Target: mean nearest-neighbour distance of InAg (C2/m) equal to 2.8622 Å, tolerance 0.0010 Å. Variable: biaxial strain in the (001) plane. Method: r2SCAN. Program: VASP 6.6.1. Runs are available only at the following settings: -1.5, 0, +1.5 and +3 %.

First run: setting 0 %, result 2.8520 Å.

Result too low. To establish the direction, the next run is at -1.5 %: 2.8625 Å. This is within the tolerance, and the search ends.